Finding a crystal with a set Young's modulus among crystals of 5 elements

Among 11 crystals of 5 elements, one with a Young's modulus of 190.37 GPa is sought. The tolerance is 6.00 GPa. Calculations use MACE-MPA-0 in MACE and cover one candidate per run. The following table gives the volume per atom of the candidates. These values come from earlier calculations.

```json
[
  {"candidate": "KNaTaNbO6 (R3)", "volume per atom (Å³)": 14.707},
  {"candidate": "NaTaNbAgO6 (R3)", "volume per atom (Å³)": 13.807},
  {"candidate": "Sr2MnAlO5F (Pmmm)", "volume per atom (Å³)": 11.531},
  {"candidate": "Na2LiGa3Se3S3 (P31m)", "volume per atom (Å³)": 19.982},
  {"candidate": "Ti2MnAl2FeCu2 (P-4m2)", "volume per atom (Å³)": 13.205},
  {"candidate": "BaSrHfRuO6 (F-43m)", "volume per atom (Å³)": 13.730},
  {"candidate": "HfVIrWO8 (Pmmm)", "volume per atom (Å³)": 11.836},
  {"candidate": "Al2Ga3InP3N3 (P31m)", "volume per atom (Å³)": 15.998},
  {"candidate": "YSc3Ga3In2P9 (P31m)", "volume per atom (Å³)": 19.148},
  {"candidate": "MgCu2GeSe2S2 (C2)", "volume per atom (Å³)": 21.505},
  {"candidate": "SiGeSnPbO8 (Pmmm)", "volume per atom (Å³)": 11.359}
]
```

Earlier results cover crystals of 5 elements. Within this group, the Young's modulus is mostly lower when the volume per atom is larger. This trend guides the next choice. First, Ti2MnAl2FeCu2 is tried. Its Young's modulus is 156.59 GPa. Since the value is too low, SiGeSnPbO8 follows. Its volume per atom of 11.359 Å³ is smaller. The calculation gives 216.51 GPa. A straight line through the last two results puts the target at a volume per atom of about 12.164 Å³. Among those left, HfVIrWO8 comes nearest, at 11.836 Å³. It gives 187.49 GPa. This crystal matches the target of 190.37 GPa. The search is complete after three runs.